This search finds the share of Ba replaced by Pb for which BaTe (rock salt) reaches a density of 7.493 g/cm³, with a tolerance of 0.200 g/cm³. Runs use PBEsol in Quantum ESPRESSO. The answer must come from runs at 0, 25, 50, 75 and 100 %, since these are the only settings that can be computed.

Starting at 100 % gives 8.347 g/cm³. The first run already used a setting at the end of the range, and its value came out too high. That leaves only the settings on one side of it, so the next run uses 50 %. It gives 6.559 g/cm³. The last two runs, joined by a straight line, meet the target at roughly 76 %. The next run is at 75 %: 7.383 g/cm³. This is close enough to 7.493 g/cm³. The search is complete.